A search among point defects in crystals that contain selenium for a chosen substitution energy

The question was which of 10 point defects in crystals that contain selenium had a substitution energy of 2.18 eV, within 0.06 eV. The substitution energy was calculated for one candidate at a time with optB88-vdW in CP2K. The table below lists the change in volume per atom of the candidates, as obtained in earlier calculations.

\begin{tabular}{lrrr}
\hline
candidate & crystal structure & defect & change in volume (\%) \\
\hline
TaWTe2Se2 & P3m1 & Bi-doped, cell of 24 atoms & 2.0 \\
NbSnSe2S2 & P3m1 & Ta-doped, cell of 24 atoms & 0.0 \\
HfTaSe4 & P-3m1 & S-doped, cell of 24 atoms & -0.8 \\
Hf2TeSe2S & P3m1 & Sb-doped, cell of 24 atoms & -0.5 \\
W3MoTe2Se6 & Pmm2 & I-doped, cell of 24 atoms & -0.3 \\
Ge2SnTe2Se & P3m1 & Ga-doped, cell of 24 atoms & -0.5 \\
PtSnSe4 & P-3m1 & Ga-doped, cell of 24 atoms & -3.6 \\
W3MoTe4Se4 & Pm & As-doped, cell of 24 atoms & -3.4 \\
PbSe & rock salt & S-doped, cell of 32 atoms & -0.6 \\
Sb2TeSe2 & R3m & S-doped, cell of 35 atoms & -0.5 \\
\hline
\end{tabular}

For point defects in crystals that contain selenium, a larger change in volume per atom had mostly coincided with a higher substitution energy in earlier results, so candidates were selected with this in mind.

For the first candidate, I-doped W3MoTe2Se6, the calculation gave a substitution energy of 0.75 eV. The value fell short of the target, and Bi-doped TaWTe2Se2, whose change in volume per atom of 2.0 % was larger, was calculated next. It gave 2.19 eV. This crystal therefore matched the target of 2.18 eV, and the search was complete after two runs.